Here we search for the share of P replaced by N that brings the density of BP (zinc blende) to 3.383 g/cm³, to within 0.040 g/cm³. Each trial is a calculation with PBE in VASP. Only 0, 25, 50, 75 and 100 % are available as settings for the runs, and any answer must be chosen from among them.

At 25 %, the starting point of the search, the result is 3.053 g/cm³. The value falls short of the target, but we need a second point to see the trend. At 50 % we obtain 3.154 g/cm³. The last step went in the right direction but not far enough, so we continue further to 100 %. This gives 3.461 g/cm³. One of the runs at 50 % and 100 % is above the target and the other below, so we choose 75 % in between. The result is 3.263 g/cm³. The search stops at this point because the target 3.383 g/cm³ falls between the results of the neighbouring settings 75 % and 100 %, and both lie outside the tolerance. The closer one is 100 %, giving 3.461 g/cm³. Interpolating along a straight line between the two results places the target at about 90 %.